To find which of 10 films that contain nitrogen has a work function of 4.3 eV within 0.1 eV, we run PBE calculations in Quantum ESPRESSO, one candidate at a time.

From earlier calculations, we have the following values of mean nearest-neighbour distance for the candidates.

| candidate | crystal structure | film | mean nearest-neighbour distance (Å) |
|---|---|---|---|
| TiSiN2(11-20) | R-3m | 5.6 Å | 1.9053 |
| B2PN(11-20) | R3m | 10.2 Å | 1.6443 |
| Mg2SiSnN4(100) | I-4 | 7.1 Å | 1.8636 |
| Zr2HfN3(001) | Immm | 9.7 Å | 2.2077 |
| TaN(10-10) | P-62m | 12.1 Å | 2.0896 |
| Zr3Ti2N5(100) | C2/m | 14.2 Å | 2.1308 |
| ZrTiN(010) | Cmmm | 15.4 Å | 2.1485 |
| TiNbN2(11-20) | P-6m2 | 7.4 Å | 2.0546 |
| AlGa2As2N(100) | I-4m2 | 5.7 Å | 2.2139 |
| Nb4CN2(100) | I4/mmm | 11.1 Å | 2.1330 |

For films that contain nitrogen, a larger mean nearest-neighbour distance has mostly gone along with a smaller work function in earlier results. That trend guides which candidate to try.

1. Starting with Zr3Ti2N5(100), the calculation gives 2.8 eV.
2. That is too low, so we turn to a crystal with a smaller mean nearest-neighbour distance: Mg2SiSnN4(100), whose mean nearest-neighbour distance is 1.8636 Å. It gives 5.4 eV.
3. The last result is too high, which points to a crystal with a larger mean nearest-neighbour distance. For TaN(10-10), with 2.0896 Å, we get 4.4 eV.

This candidate meets the target. For TaN(10-10) we obtain 4.4 eV, and the search ends after three runs.